Here the task is to tune the pressure until the lattice parameter a of Al (fcc) is 3.95 Å, within 0.01 Å. The runs are done with PET-OMat-S in UPET. You can only run the calculation at the following settings: 0, 1.5, 3, 4.5 and 6 GPa.

Our first run is at 0 GPa. The result is 4.04 Å. The current value is too high. We know that pressure usually shortens the lattice parameters. That points to 1.5 GPa as the next setting, and it gives 4.01 Å. A linear estimate based on the last two runs points to about 4.5 GPa. We take the nearest available setting, 4.5 GPa, which gives 3.97 Å. The linear estimate from the last two runs is about 6.0 GPa. Of the available settings, 6 GPa is nearest. It gives 3.95 Å. The run at 6 GPa gives 3.95 Å and so meets the target. We needed four runs to get here.